Screening crystals of three elements for a target maximum zone-centre phonon frequency without LO shift

I search 9 crystals of three elements for a maximum zone-centre phonon frequency without LO shift of 514.3 cm⁻¹, within 20.0 cm⁻¹. Each candidate gets its own LDA calculation in VASP. We already have the bulk modulus for every candidate from earlier calculations. They are:

| candidate | bulk modulus (GPa) |
|---|---|
| VWO4 (Cmmm) | 299 |
| Ca2AsI (R-3m) | 38 |
| NaInO2 (R-3m) | 110 |
| SrMgO2 (R-3m) | 125 |
| YAlN2 (P-6m2) | 162 |
| InAgSe2 (P-4m2) | 61 |
| In3AsP2 (P3m1) | 67 |
| Mg2VO4 (spinel) | 180 |
| MgZn2Se3 (Imm2) | 64 |

Earlier results for crystals of three elements show that those with a higher bulk modulus mostly have a higher maximum zone-centre phonon frequency without LO shift, and I use that to guide the choice.

For MgZn2Se3, the first candidate, the maximum zone-centre phonon frequency without LO shift comes out at 301.8 cm⁻¹.

The value is too low. Next is SrMgO2, with a higher bulk modulus of 125 GPa, and it gives 500.9 cm⁻¹.

That is within the tolerance, so this is the crystal the search was for.